**A target elastic constant C11 sought within crystals of three elements**

The question addressed here is which of 13 crystals of three elements reaches an elastic constant C11 of 69.39 GPa, with a tolerance of 10.00 GPa. It is answered by calculating the elastic constant C11 with PET-OMat-S in UPET, candidate by candidate.

The volume per atom of each candidate is known from earlier calculations and is listed below.

```
candidate	volume per atom (Å³)
LiPd2Bi (P4/mmm)	17.937
HgPb2Te3 (P-3m1)	33.244
Co6Cu5Ru3 (P3m1)	11.978
LaMgGa (P-62m)	25.673
Ni2SbAs (P-6m2)	16.046
Ta3Nb5P8 (P3m1)	16.110
Sc5In2N7 (I4/mmm)	11.986
Zr3HfN4 (R-3m)	12.016
MgCd7Se8 (P3m1)	29.527
Mo2SiC (R-3m)	12.930
Ti3Cu7Mo3 (R3m)	13.721
Ga4FeIr3 (Im-3m)	13.768
Ti2Ni3S2 (R-3m)	13.548
```

In earlier results for crystals of three elements, those with a larger volume per atom have, for the most part, a lower elastic constant C11. The selection of candidates takes this into account.

1. The first candidate is Co6Cu5Ru3, whose elastic constant C11 comes out as 311.32 GPa.
2. With the value too high, LaMgGa is chosen next for its larger volume per atom of 25.673 Å³. The calculation returns 78.17 GPa.

This is close enough to the target of 69.39 GPa, and the search concludes with this crystal after two runs.